The task is to find the strain along [111] under uniaxial stress at which the volume per atom of SrTiO3 (cubic perovskite) reaches 11.555 Å³, within 0.010 Å³. We answer it with LDA calculations in Quantum ESPRESSO. Calculations are available only at -1.2, 0, +1.2 and +2.4 %, so the answer has to be chosen from among these settings.

A first calculation at 0 % yields 11.482 Å³. The result up to now is too low. It is known that stretching a crystal usually gives it more volume, so the setting should be changed in that sense, and we therefore try +2.4 %, obtaining 11.620 Å³. The linear estimate from the last two runs is about +1.3 %, so the next run is at the nearest available setting, +1.2 %. It gives 11.550 Å³. With 11.550 Å³ at +1.2 %, the target of 11.555 Å³ is met, and the search ends after three runs.